Which strain along [100] under uniaxial stress brings the uniaxial stress of Y3Sc4GaN8 (Pmmm) to -3.02 GPa within 0.70 GPa? Runs with PBEsol in the unnamed plane-wave code answer this. The search is limited to -2, -1, +1 and +2 %. Runs at other settings are not possible.

Starting at +2 % yields 6.15 GPa. The current value is too high, and more stretching needs more tensile stress. We therefore try +1 % and get 3.17 GPa.

A linear estimate from the last two runs points to about -1.1 %. We run the nearest setting, -1 %, and get -3.36 GPa. This lies within the tolerance of the target. The search took three runs.